Target: an ionisation energy of 8.11 eV ± 0.01 eV for CaCl2 (single layer), by adjusting the strain along the line at right angles to a shortest lattice vector under uniaxial stress. Calculations: PBEsol, GPAW 26.7.0. Runs are only possible at the settings -3, -1.5, 0, +1.5 and +3 %.

The first run, at 0 %, gives 8.19 eV.

Too high, but one run alone gives no direction. A second run at -3 % gives 8.23 eV.

The result moved away from the target, and the next run goes the other way, to +1.5 %. It gives 8.16 eV.

A straight line through the last two runs reaches the target at about +4.7 %. The nearest available setting is +3 %, which gives 8.12 eV.

That is close enough to the target of 8.11 eV, and no further runs are needed.